The aim here is to find the biaxial strain in the (0001) plane at which the maximum zone-centre phonon frequency without LO shift of AlGaCu2O4 (P-3m1) reaches 741.87 cm⁻¹, within 0.70 cm⁻¹. Calculations with PBE in VASP 6.6.1 provide the answer. Runs are available at 0, +1, +2 and +3 % and at no other settings.

To begin with, a run at 0 % gives 746.56 cm⁻¹. The search began at the edge of the range, where the result turned out too high. That narrowed the options to settings on one side only, and the following run, with +2 %, gives 736.48 cm⁻¹.

A straight line through the last two runs reaches the target at about +0.9 %. The nearest available setting is +1 %, which gives 741.73 cm⁻¹. That is within the tolerance, so the search ends there, after three runs.